**On the biaxial strain in the (001) plane required for a given minimum direct gap of PbS (rock salt)**

This section seeks the biaxial strain in the (001) plane that brings the minimum direct gap of PbS (rock salt) to 0.70 eV within 0.01 eV, using a series of r2SCAN calculations in GPAW 26.7.0. The set of settings at which calculations were possible is limited to 0, +1.2, +2.4 and +3.6 %.

The search begins at 0 %, where the value obtained is 0.63 eV. A value that is too low at an extreme setting leaves only one direction open. Accordingly, +1.2 % was examined next, and it gave 0.70 eV. Since this agrees with the target of 0.70 eV to within the tolerance, the search concludes after two runs.